### Ge7Sn (Cm): matching a target density by varying the biaxial strain in the (001) plane

The task was to set the biaxial strain in the (001) plane so that Ge7Sn (Cm) had a density of 5.449 g/cm³, within 0.010 g/cm³. Calculations with PBEsol in VASP answered it. The available settings were -2, -1, 0, +1 and +2 %. No others could be used.

We started at 0 %. The result was 5.378 g/cm³.

So far the result was too low. It is known that stretching a crystal usually lowers its density. That pointed to -1 % as the next setting. The run gave 5.450 g/cm³. This lay within the tolerance of the target, so we stopped.